The task is to find, among 15 crystals that contain indium, a crystal whose band gap is 0.755 eV within 0.050 eV. I run SCAN in VASP for one candidate after another. Before these calculations, I relaxed the crystal structures with a different method, PBE. The mean atomic mass of each candidate is already known and listed below.

```
candidate          mean atomic mass (u)
Al2In2CdHgO8 (Pm)                 51.76
Al2In2BN5 (R3m)                   36.44
Ga2In2SbAs3 (Cm)                  89.45
AlIn3As4 (Cm)                     83.89
InP (zinc blende)                 72.90
In4As2PN (Cm)                     81.76
AlInAsP (Pmm2)                    61.92
InBAsP (P3m1)                     57.88
Sc7InN8 (P2/m)                    33.85
AlIn3N4 (R3m)                     53.43
Ti2InC (P6_3/mmc)                 55.64
Mn6InSn (P-6m2)                   70.39
Zr2InCdNi (Cmmm)                  93.67
AlIn3P4 (Amm2)                    61.92
YAl2InN4 (P3m1)                   39.21
```

Among crystals that contain indium, earlier results show that a higher mean atomic mass mostly comes with a smaller band gap. So I use the mean atomic mass to decide which candidate to try.

For Ga2In2SbAs3, the first candidate, I get a band gap of 0.000 eV. I need a higher value, so I go to a crystal with a lower mean atomic mass. For AlInAsP, with 61.92 u, I get 1.259 eV. I draw a straight line through the last two points and read off a mean atomic mass of about 72.94 u. Among those left, InP (72.90 u) is nearest, and I get 0.754 eV. It matches the target of 0.755 eV within the tolerance, so this is the crystal I was looking for.